The task is to find, among 15 crystals that contain sodium, one whose effective hole mass is 0.506 mₑ, within 0.070 mₑ. Candidates are calculated one after another with vdW-DF-cx in SIESTA. We start from the band gap of each candidate, known from earlier calculations:

```
candidate     structure  band gap (eV)
Na5InSe4         P2_1/m           1.48
Na4Br3F           Pm-3m           4.39
Na10In2Se3S5         P1           1.79
Na3P           P6_3/mmc           0.47
Na10In2Se7S          Pm           1.53
Na5InSe2S2         P2_1           1.72
NaLiTaNbO6           R3           3.02
NaLi2As         Heusler           1.20
NaLi2P          Heusler           1.45
NaBr          rock salt           4.35
Na4BrF3           Pm-3m           5.15
NaNbSe2        P6_3/mmc           0.59
Na3LiH4           Pm-3m           3.56
K2NaCl3          I4/mmm           5.14
Na2BrF           P4/mmm           4.67
```

For crystals that contain sodium, earlier results show that the effective hole mass is mostly larger where the band gap is larger. We let this guide the search.

Candidate one: Na4BrF3. Result: 1.843 mₑ. The last value is too high. A smaller band gap points to Na10In2Se3S5, at 1.79 eV, which gives 0.629 mₑ. A straight line through the last two results puts the target at a band gap of about 1.45 eV. Of the remaining candidates, NaLi2P comes closest, with 1.45 eV, and gives 0.368 mₑ. The linear estimate from the last two results points to a band gap near 1.63 eV. The nearest remaining crystal is Na5InSe2S2 (1.72 eV), which gives 0.605 mₑ. That result is too high, so a crystal with a smaller band gap comes next: Na5InSe4, whose band gap is 1.48 eV. It gives 0.509 mₑ. The value is within the tolerance, so the search ends with this crystal after five runs.